To find a crystal among 12 crystals of space group P222_1 with a band gap of 0.84 eV, within 0.10 eV, the candidates were calculated one by one with r2SCAN, using VASP.

The mean nearest-neighbour distance of each candidate was already known from earlier calculations and is listed below.

```
candidate	mean nearest-neighbour distance (Å)
Sc2CuAgS4	2.402
CdHgAs4	2.539
Ga2AgAuS4	2.325
ScInAg2S4	2.483
HfSi2GeO8	1.807
AlGaCu2Se4	2.410
ScInCu2S4	2.350
GeSnS4	2.285
CaMgPb2P4	2.627
MgCdGe2As4	2.489
Li2ScInS4	2.449
ScInAu2S4	2.369
```

In selecting candidates, I relied on the trend found earlier for crystals of space group P222_1: those with a larger mean nearest-neighbour distance mostly showed a smaller band gap.

First, AlGaCu2Se4 was calculated, with a result of 0.96 eV.

Since the result was too high, the next candidate was chosen with a larger mean nearest-neighbour distance. This was Li2ScInS4 (2.449 Å), which gave 3.14 eV.

With Li2ScInS4, the value moved further from the target, against expectation. This indicated that other factors besides the mean nearest-neighbour distance played a part, and the search continued. To bring the value down, the search moved to a larger mean nearest-neighbour distance: CaMgPb2P4, with 2.627 Å, gave 0.81 eV.

This crystal therefore matched the target of 0.84 eV, and the search was complete after three runs.